# Target effective hole mass: a search over crystals of two elements

Which of 11 crystals of two elements has an effective hole mass of 1.1 mₑ, within 0.1 mₑ? We compute the effective hole mass one candidate at a time with GLLB-SC in GPAW. Relaxation of the structures was done earlier with PBE. The table lists the minimum direct gap of each candidate, taken from earlier calculations.

```
candidate  structure  minimum direct gap (eV)
WO3           P6/mmm                      2.7
CO2         P4_12_12                     10.5
B6P             R-3m                      3.8
AlSb        wurtzite                      1.8
SiO2          rutile                      8.2
Y2O3           P-3m1                      7.6
Si3N4         P6_3/m                      7.3
Zr3N4          Fd-3m                      2.2
GaP         wurtzite                      2.1
ZnS         wurtzite                      3.6
Si5Ge3         P-43m                      0.9
```

For crystals of two elements, earlier results mostly pair a larger minimum direct gap with a larger effective hole mass, and this guides the search.

The search begins with ZnS, at 0.4 mₑ. Below the target, hence Si3N4 next, whose minimum direct gap of 7.3 eV is larger. Result: 1.1 mₑ. The result is within tolerance, so this is the crystal sought, and the search ends after two runs.